### Selecting from crystals that contain titanium by electronic permittivity

We look among 12 crystals that contain titanium for one with an electronic permittivity of 2.081, within 0.100. The electronic permittivity is calculated for one candidate at a time, with PBE in VASP 6.6.1. Earlier calculations provide the following values of minimum direct gap.

```
candidate	structure	minimum direct gap (eV)
NaZrTiBiO6	Cm	3.186
Ca2ZrTiO6	Pmm2	3.154
Mg2TiSiO6	R3	3.416
TiZn2GeO6	R3	2.719
SrTiSnPbO6	F-43m	2.906
Cs2TiCl6	Fm-3m	2.276
BaSrTiPbO6	Pmm2	1.490
TiO2	P2_1/c	2.370
TiSiO4	F-43m	4.213
TiGeO4	Pnc2	2.612
KNaTiF6	F-43m	4.773
BaSrHfTiO6	Pmm2	2.542
```

The choice follows a trend from earlier results for crystals that contain titanium: where the minimum direct gap is larger, the electronic permittivity is mostly lower. For Ca2ZrTiO6, the first candidate, the electronic permittivity is 4.416. This is too high, so a crystal with a larger minimum direct gap is next: TiSiO4, with 4.213 eV. It gives 2.600. Linear estimate: a minimum direct gap of about 4.516 eV. Nearest remaining candidate: KNaTiF6, at 4.773 eV. Result: 2.058. The tolerance is met. The search is complete after three runs.